I looked for the biaxial strain in the (001) plane at which the maximum zone-centre phonon frequency without LO shift of WO3 (ReO3 type) reaches 627.9 cm⁻¹, within 2.0 cm⁻¹, by calculating it with PBEsol in VASP 6.6.1. Only -1, -0.5, 0, +0.5 and +1 % can be used as settings.

The first run, at +1 %, gives 578.8 cm⁻¹. The value from the first run, taken at an end of the range, was too low. The settings left to try all lie on the same side of it. Of these, +0.5 % is next, with a result of 580.5 cm⁻¹. The last step went in the right direction but not far enough, so I continued to -0.5 %. It gives 604.0 cm⁻¹. Drawing a straight line through the two most recent results puts the target at roughly -1.52 %. The nearest setting I can use is -1 %. It gives 627.4 cm⁻¹. That is close enough to the target of 627.9 cm⁻¹, and no further runs were needed.